We sought the crystal among 11 crystals of four elements whose band gap is 2.7 eV, within 0.2 eV. The band gap was calculated for one candidate at a time with r2SCAN+rVV10 in VASP. The crystal structures had been relaxed beforehand with a different method, PBE.

The following table lists the mean atomic mass, which is known for every candidate.

```json
[
  {"candidate": "LaYTa2O8", "structure": "P2", "mean atomic mass (u)": 59.8},
  {"candidate": "ScAl2InN4", "structure": "Pm", "mean atomic mass (u)": 33.7},
  {"candidate": "NaBiP2Se6", "structure": "P2_1", "mean atomic mass (u)": 76.8},
  {"candidate": "AlIn5Sb4As2", "structure": "P3m1", "mean atomic mass (u)": 103.2},
  {"candidate": "KSbN2O8", "structure": "R-3", "mean atomic mass (u)": 26.4},
  {"candidate": "Pb4Te2SeS", "structure": "P2/m", "mean atomic mass (u)": 149.4},
  {"candidate": "Ba2SrHf3O9", "structure": "P-3m1", "mean atomic mass (u)": 69.4},
  {"candidate": "AlInCu2O4", "structure": "P2/m", "mean atomic mass (u)": 41.6},
  {"candidate": "LaLuAl2O6", "structure": "Imm2", "mean atomic mass (u)": 46.4},
  {"candidate": "BaSrTi2O6", "structure": "P4/mmm", "mean atomic mass (u)": 41.7},
  {"candidate": "HfTaSiC", "structure": "R3m", "mean atomic mass (u)": 99.9}
]
```

For crystals of four elements, earlier results indicate that the band gap is mostly smaller where the mean atomic mass is higher. The choice of candidates follows this trend.

The first calculation, for BaSrTi2O6, gave 2.1 eV.

Since the value was below the target, we chose a crystal with a lower mean atomic mass. The choice was KSbN2O8, at 26.4 u, which gave 2.6 eV.

It is therefore the crystal that was looked for. The search required two runs.